Which of 10 crystals that contain palladium has a Debye temperature of 275 K, within 6 K? The Debye temperature is calculated for one candidate at a time with LDA in the unnamed code. Earlier calculations give the mean nearest-neighbour distance of every candidate, as set out in the following table.

```
candidate              mean nearest-neighbour distance (Å)
CoNiPd2Ge4 (Pm)                                      2.371
NiCuPdSb (Pmmm)                                      2.627
Pd2AsP3 (P1)                                         2.256
Na2PdC2 (P-3m1)                                      1.920
PdPt3Te5Se3 (R3)                                     2.607
PdPt3Te8 (R-3)                                       2.691
ScPdSn (half-Heusler)                                2.711
Pd2As3P (P1)                                         2.335
LiPd7 (Fm-3m)                                        2.693
PdAs2 (C2/c)                                         2.406
```

Earlier results for crystals that contain palladium show that those with a larger mean nearest-neighbour distance mostly have a lower Debye temperature. This guides the choice of candidate.

For Na2PdC2, the first candidate, the Debye temperature comes out at 337 K.

The result exceeds the target. The next candidate is therefore Pd2AsP3, whose mean nearest-neighbour distance is larger at 2.256 Å, and it yields 401 K.

The result for Pd2AsP3 moved away from the target, against the rule of thumb, so the mean nearest-neighbour distance evidently does not decide the matter alone. With the result above the target, ScPdSn follows, having a mean nearest-neighbour distance of 2.711 Å, which is larger. Its result is 272 K.

With the target of 275 K met within the tolerance, the search ends here, after three runs, with this crystal.